The aim is to find the biaxial strain in the (001) plane at which CdGeH2O4 (Pm) has a strain normal to the plane of 0.70 %, to within 0.07 %. Calculations use MACE-MPA-0 in MACE. Calculations can be done at -1, -0.5, +0.5 and +1 % only.

A first calculation at +1 % yields -0.69 %. The last result is too low, and a crystal that is stretched in a plane usually gets thinner across it. The next setting is +0.5 %. It yields -0.34 %. A straight line through the last two runs reaches the target at about -0.99 %. The nearest available setting is -1 %. It gives 0.70 %. The target is met within the tolerance, and the search is complete.